Here the task is to find, among 11 crystals that contain titanium, a crystal whose band gap is 4.01 eV, with a tolerance of 0.06 eV. Each candidate is calculated separately with PBE+U, running SIESTA 5.4.2. For each candidate the mean nearest-neighbour distance is already available from earlier calculations. I list them here.

| candidate | mean nearest-neighbour distance (Å) |
|---|---|
| BaSrZrTiO6 (F-43m) | 2.191 |
| SrCaTi2O6 (Imm2) | 2.073 |
| TiSnO3 (cubic perovskite) | 2.146 |
| TiO2 (Pbcn) | 1.930 |
| SrCaTi2O6 (P4/mmm) | 2.122 |
| TiGeO4 (F-43m) | 1.776 |
| SrCaTi2O6 (Pmm2) | 2.104 |
| HfTiPb2O6 (Fm-3m) | 2.182 |
| BaSrTi2O6 (Fm-3m) | 2.170 |
| MgTiO3 (R-3) | 1.943 |
| Zr2TiPb3O9 (P3m1) | 2.126 |

Within crystals that contain titanium, earlier results point to a trend: the mean nearest-neighbour distance and the band gap mostly move in opposite directions. I choose the next candidate with this in mind.

My first choice is BaSrTi2O6, with a result of 2.15 eV. The value falls short, so I look for a smaller mean nearest-neighbour distance and pick TiGeO4, at 1.776 Å. Its result is 4.02 eV. The result lies within the tolerance of the target, which makes this the crystal I wanted.